At which share of Mn replaced by Re does the density of states near the Fermi level of Mn2Al (I4/mmm) reach 0.751 states/eV per atom, within 0.030 states/eV per atom? Calculations with LDA in GPAW 26.7.0 answer this. The crystal structures had been relaxed with r2SCAN before these calculations. The choice is limited to 0, 25, 50, 75 and 100 %, since these are the only settings at which runs can be made.

The first run, at 25 %, gives 0.704 states/eV per atom. This lies below the target. To see which way the value moves, a second run is made at 75 %, which gives 0.532 states/eV per atom.

The last two results, joined by a straight line, reach the target at about 11 %. A run at 0 %, the nearest setting, gives 0.834 states/eV per atom. Neither of the adjacent settings 0 % and 25 % gives a result within the tolerance, although the target of 0.751 states/eV per atom lies between them. The nearer one is 25 %, with 0.704 states/eV per atom. If the result varied linearly between them, the target would be reached at about 16 %.

The table below lists every run described above, in the order in which it was made.

```
share replaced (%)	DOS within 0.4 eV of the Fermi level (states/eV per atom)
25	0.704
75	0.532
0	0.834
```